**The effective electron mass of crystals that contain cadmium compared with a target value**

Among 10 crystals that contain cadmium, the question is which has an effective electron mass of 0.37 mₑ, within 0.01 mₑ. To answer it, candidates are calculated in turn with PBEsol in VASP 6.6.1. The following table collects the band gap of the candidates from earlier calculations.

```
candidate            band gap (eV)
ZnCd2Sn3O6 (Cm)                1.0
ZnCdSe2 (P6_3mc)               0.6
Zn2Cd2Ge3SnO12 (R3)            1.6
CdAg2SiSe4 (I-42m)             0.3
Mg2Cd3TeS4 (I-4m2)             0.9
Cd5PbTeSe2S3 (Cm)              0.7
ZnCd3Se4 (P-43m)               0.6
CaCdAsI (Pmm2)                 1.0
BaSrCd2As4O14 (P1)             2.5
ZnCd2S3 (C2)                   1.3
```

Earlier data on crystals that contain cadmium show a tendency that helps here. Those with a larger band gap mostly also have a larger effective electron mass, and the next candidate is chosen accordingly.

The first candidate is ZnCd2Sn3O6, with an effective electron mass of 0.19 mₑ. Because this is too low, we try BaSrCd2As4O14, which has a larger band gap (2.5 eV), and obtain 0.37 mₑ. With this result the search is complete, and this is the crystal that was looked for.